How to screen crystals of two elements for a target density of states near the Fermi level

Here we look for a crystal with a density of states near the Fermi level of 0.283 states/eV per atom, within 0.020 states/eV per atom, among 15 crystals of two elements. One candidate at a time is calculated with PBE+D3 using GPAW 26.7.0.

We already know the mean atomic mass of all candidates. It is listed below.

```
candidate             mean atomic mass (u)
AuSn (R-3m)                          157.8
ZnCu (R-3m)                           64.5
ZnS (rock salt)                       48.7
InSe (rock salt)                      96.9
Ga2Au (antifluorite)                 112.1
Ag2H (CdI2 type)                      72.2
CeC (rock salt)                       76.1
SrHg (CsCl type)                     144.1
BaSi (Cmcm)                           82.7
ZnAg (CsCl type)                      86.6
BaHg (CsCl type)                     169.0
LaH3 (Fm-3m)                          35.5
InTe (rock salt)                     121.2
BiSb (zinc blende)                   165.4
GaAs (NiAs type)                      72.3
```

Earlier results for crystals of two elements show that those with a higher mean atomic mass mostly have a higher density of states near the Fermi level. We can use this to guide the choice.

The first candidate is ZnS, and its density of states near the Fermi level comes out as 0.110 states/eV per atom. That falls short, so the next candidate is BaSi, with a higher mean atomic mass of 82.7 u. Its result is 0.338 states/eV per atom. A straight line through the last two results puts the target at a mean atomic mass of about 74.5 u. Among the crystals left, CeC comes nearest (76.1 u), and it gives 0.820 states/eV per atom. Contrary to expectation, CeC moved the result away from the target. The mean atomic mass alone does not decide the outcome, and the search goes on. Because the result is too high, we choose ZnCu, whose mean atomic mass of 64.5 u is lower. Its result is 0.271 states/eV per atom. This is the crystal we were looking for, so the search is finished.